Finding the pressure at which Ru (hcp) reaches a chosen elastic constant C13

Using UPET with PET-OMAD-S, several runs were made to find the pressure at which Ru (hcp) has an elastic constant C13 of 202 GPa, allowing a difference of 1 GPa. No settings other than 0, 1.5, 3 and 4.5 GPa can be used in the calculations.

The first run, at 4.5 GPa, gives 209 GPa. Since the first result was too high and it came from the setting at the very end of the range, the search had to move in the only direction left. This led to 3 GPa, which gave 205 GPa.

The last two results suggest, using a straight line, that the target lies at about 1.9 GPa. The run at 1.5 GPa, the nearest available setting, gives 200 GPa. No setting gives a result within the tolerance. The settings 1.5 GPa and 3 GPa are next to each other, and the target of 202 GPa falls between their results. Of the two, 1.5 GPa comes closest with 200 GPa, and a linear interpolation places the target at roughly 2.1 GPa.